The pressure is varied until the density of TiNbMo4 (P2/m) comes to 9.06 g/cm³, within 0.01 g/cm³. The runs use r2SCAN in VASP. The available settings are 0, 1.5, 3 and 6 GPa, and no others can be run.

The first setting is 1.5 GPa, and it gives 9.12 g/cm³.

So far the result is too high. It is known that pressure raises the density. This points to 0 GPa as the next setting, which gives 9.06 g/cm³.

This is within the tolerance. The search is complete.